For BP (zinc blende), which share of B replaced by Al gives a lattice parameter a of 5.305 Å, within 0.050 Å? We answer this with calculations in the chgnet package, using CHGNet 0.3.0. Only the settings 0, 25, 75 and 100 % are available for calculation.

The first run, at 100 %, gives 5.512 Å.

With the first setting already at the limit of the range and its result too high, every remaining candidate lies on one side. Next in line is 75 %, with a result of 5.295 Å. The result falls within the tolerance, so no further runs are needed. In all, two runs were made.